Pressure and the shortest interatomic distance of PbTe (rock salt)

Calculations with PBEsol in the unnamed plane-wave code show at which pressure the shortest interatomic distance of PbTe (rock salt) comes to 3.214 Å, within 0.003 Å. Only the settings -2, 0, 0.3 and 3 GPa are available for runs.

The search begins at −2 GPa, with a result of 3.276 Å. The current result is too high. Because pressure usually brings the atoms closer together, the search turned to 0 GPa, which gave 3.221 Å.

Drawing a straight line through the last two results gives about 0.25 GPa. The run at 0.3 GPa, the nearest setting, yields 3.214 Å. This is close enough to the target of 3.214 Å. The search stops here.

Each run is listed in the table below, in sequence.

| pressure (GPa) | shortest distance (Å) |
|---|---|
| −2 | 3.276 |
| 0 | 3.221 |
| 0.3 | 3.214 |